# Search over biaxial strain in the (010) plane for a chosen in-plane stress of Al3In2P4N (Cm)

This search looks for the biaxial strain in the (010) plane at which the in-plane stress of Al3In2P4N (Cm) equals 1.77 GPa within 0.40 GPa. Each run is a MACE-MPA-0 calculation in MACE. The workflow only runs at a fixed set of settings, so I can choose among -2, -1, +1 and +2 % and no other values.

My first run is at +2 % and gives 3.36 GPa. So far the result has been too high. More stretching needs more tensile stress, which is why I chose −1 % for the next run. The result was −1.81 GPa.

From the last two runs, a linear estimate gives roughly +1.1 %. I use +1 %, as close as the settings allow, and get 1.73 GPa. The search is complete after three runs, as the result falls within the tolerance.